We sought the pressure at which GaAlP2 (R3m) had a minimum direct gap of 1.955 eV, within 0.010 eV, and answered the question with PBEsol in Quantum ESPRESSO. Only the settings 0, 1.5, 3 and 6 GPa were open to calculation.

The search began at 0 GPa, where the value came out at 1.800 eV. A value that was too low came from the first run, which had used the outermost setting. This left settings on a single side, and the run with 3 GPa that came next gave 1.957 eV. Since the value was within the tolerance, the search concluded, having required two runs in all. Interpolating between the runs, exactly 1.955 eV would have been reached at about 2.96 GPa.